Picking one crystal from crystals that contain zirconium by its band gap

Target: a band gap of 7.43 eV, within 0.20 eV, among 12 crystals that contain zirconium. Calculations run one candidate at a time, with r2SCAN in Quantum ESPRESSO. The crystal structures had been relaxed with PBE before these calculations.

Known mean atomic mass of each candidate:

| candidate | mean atomic mass (u) |
|---|---|
| Sr2ZrTiO6 (Fm-3m) | 41 |
| ZrHfTi2O8 (Imm2) | 41 |
| ZrO2 (P4_2/nmc) | 41 |
| ZrHfNbNiSi4 (Pm) | 67 |
| ZrTiO4 (I-4m2) | 34 |
| ZrHfH4 (C2/m) | 46 |
| Li2ZrF6 (P-31m) | 24 |
| ZrHfSi2O8 (Cmm2) | 38 |
| Zr2TiMoSi4 (Pm) | 55 |
| ZrSO (P4/nmm) | 46 |
| ZrHfIr6B (P4mm) | 159 |
| ZrTiSi2 (Pmm2) | 49 |

The choice follows earlier results for crystals that contain zirconium: those with a higher mean atomic mass mostly have a smaller band gap. First candidate: ZrTiO4, with a band gap of 2.71 eV. Since the value is too low, Li2ZrF6 is tried next for its lower mean atomic mass of 24 u. It gives 7.47 eV. The search ends here, with this crystal as the answer.